## Setting the mean nearest-neighbour distance of TaW3Si8 (I4/mmm) by adjusting the strain along [001] under uniaxial stress

The target is a mean nearest-neighbour distance of 2.6507 Å for TaW3Si8 (I4/mmm), with a tolerance of 0.0007 Å, and the setting to be varied is the strain along [001] under uniaxial stress. The calculations are done with PBE in the unnamed code. The calculations are possible at the settings 0, +1, +2 and +3 % and at no others.

The search begins at +3 %, where the result is 2.6527 Å.
So far the value is too high. Since stretching a crystal usually moves its atoms apart, the next setting should lie on the side that corrects this, and +2 % was chosen. It gave 2.6503 Å.
With 2.6503 Å at +2 %, the target of 2.6507 Å is met, after two runs in total.